Of 15 crystals that contain germanium, the one whose density equals 2.96 g/cm³ to within 0.30 g/cm³ is to be identified. Calculations are done singly, with rSCAN using VASP 6.6.1. The mean atomic mass of each candidate, known beforehand, is given in the table below.

```
candidate       structure  mean atomic mass (u)
GeSnPb3C3            Pmm2                 106.1
SiGe          zinc blende                  50.4
Si4Ge7Sn5            P3m1                  75.9
GeO2                  R32                  34.9
CaGeS2               R-3m                  44.2
WSiGe                I4mm                  94.9
La2InAu2Ge           P3m1                 143.2
Si2Ge            I4_1/amd                  42.9
Si2GeSn               R3m                  61.9
V3GeSnC3             Pmm2                  47.5
TiPtGe       half-Heusler                 105.2
Ti2SiGe             P-6m2                  49.1
FeCoSiGe             P2_1                  53.9
Ni3Pd3Si2Ge           P-6                  69.3
MgGeSeC              Pmm2                  47.0
```

Previous results for crystals that contain germanium point to a common tendency, namely that a higher mean atomic mass mostly accompanies a higher density. This informs the choice.

For Ti2SiGe, the first candidate, the calculation gave 4.68 g/cm³. The result exceeds the target. The next candidate is therefore GeO2, whose mean atomic mass is lower at 34.9 u. Its result was 3.07 g/cm³. The result matches the target of 2.96 g/cm³, so this is the crystal that was looked for. The search took two runs.